## Thickness of a film with (11-20) faces as a control on the band gap of InHgPSe (R3m)

Calculations with PBEsol in the unnamed plane-wave code are used to determine the thickness of a film with (11-20) faces at which InHgPSe (R3m) has a band gap of 0.99 eV, to within 0.02 eV. It should be kept in mind that the calculations were restricted to 6.3, 8.4, 10.5 and 12.6 Å.

A first calculation at 6.3 Å gives a value of 1.03 eV. A value that is too high at the very end of the range leaves only one direction open. The search accordingly moves to 10.5 Å, where the result is 0.77 eV. Since the results at 6.3 Å and 10.5 Å bracket the target, we try 8.4 Å, which lies between them, and obtain 0.98 eV. That result is close enough to the target, so no further runs are needed. In total the search took three runs.